Screening crystals that contain bismuth by formation energy

Among 12 crystals that contain bismuth, one with a formation energy of -0.46 eV/atom is sought. The tolerance is 0.10 eV/atom. Candidates are calculated one after the other with PBE in the unnamed code. The table below shows the volume per atom for each candidate. These values come from earlier calculations.

| candidate | volume per atom (Å³) |
|---|---|
| LaAl2BiO6 (R32) | 11.13 |
| LaPdBiSb (P4/nmm) | 27.06 |
| AlInBiAs (Pm) | 31.12 |
| Al5BiSb4 (I-4m2) | 30.74 |
| Bi2Sb2Te5Se (Cm) | 34.73 |
| GaIn4Bi3As2 (I-4m2) | 34.32 |
| Hg3Bi2 (P-3m1) | 30.46 |
| Ba2VBiO6 (P4/mmm) | 15.24 |
| KBiS2 (R-3m) | 27.88 |
| BiSb2I2Br (P2_1) | 38.27 |
| LaTi2BiO6 (R32) | 12.43 |
| PbBi (WC type) | 31.88 |

Earlier results cover crystals that contain bismuth. In them, a higher formation energy usually accompanies a larger volume per atom. That trend guides which candidate comes next.

First candidate: Hg3Bi2. The calculation gives 0.12 eV/atom. The result is too high. Next comes LaPdBiSb, with a smaller volume per atom of 27.06 Å³. Its value is -0.84 eV/atom. The last two results suggest, on a straight line, a volume per atom of about 28.41 Å³. The nearest candidate still open is KBiS2 (27.88 Å³). Its result is -0.81 eV/atom. In total, three runs were made. None produced the wanted crystal. Judging by the results and the guiding rule, the volume per atom sought lies between 27.88 Å³ and 30.46 Å³. No remaining candidate has a volume per atom in that span. The closest value, -0.81 eV/atom, belongs to KBiS2.